Using the unnamed code with r2SCAN+D3(BJ), runs at several settings were made to find the number of layers at which the band gap of Sn2SeS3 (Cm) is 1.060 eV, within 0.020 eV. Only the settings 1, 2, 3 and 4 layers were available for the runs.

I started with a run at 1 layer, which gives 1.460 eV. Run one used an end setting and came out too high. That leaves settings on one side only. Next is 3 layers, which gives 1.214 eV. The last step went in the right direction but not far enough, so the next run was made further on at 4 layers, which gives 1.069 eV. As this falls within the allowed deviation from 1.060 eV, the search stopped here, having taken three runs in total.